Which biaxial strain in the (10-10) plane gives AlH3 (R-3c) a phonon-limited electron mobility at 300 K of 650.2 cm²/(V s), within 2.0 cm²/(V s)? This is determined with PBEsol in Quantum ESPRESSO 7.5. Mobilities combine HSE06 bands (VASP) with GGA electron–phonon couplings (Quantum ESPRESSO). The settings open to calculation are -1, 0, +1 and +2 %, and no others.

The search starts at 0 %, with a result of 636.1 cm²/(V s). Too low. With one run the direction is unknown, so a second run is made at +1 %: 643.8 cm²/(V s). A linear estimate through the last two results gives about +1.8 %. Nearest available is +2 %: 650.6 cm²/(V s). This meets the target within the tolerance. The search ends after three runs.